This brief records a search for the biaxial strain in the (001) plane that brings the strain normal to the plane of C (diamond) to 0.210 %, to within 0.040 %, using PBE as implemented in ABINIT. The runs were restricted to -1.6, -0.8, +0.8 and +1.6 %, and no other settings can be evaluated.

The first run, at +1.6 %, gives −0.369 %.
At this stage the result is too low. It is known that a crystal that is stretched in a plane usually gets thinner across it. The search therefore moves to +0.8 %, where the value is −0.187 %.
On a linear estimate from the last two runs, about −0.95 % is required. The run at −0.8 %, closest to this, gives 0.190 %.
This meets the target within the tolerance. The search concludes after three runs.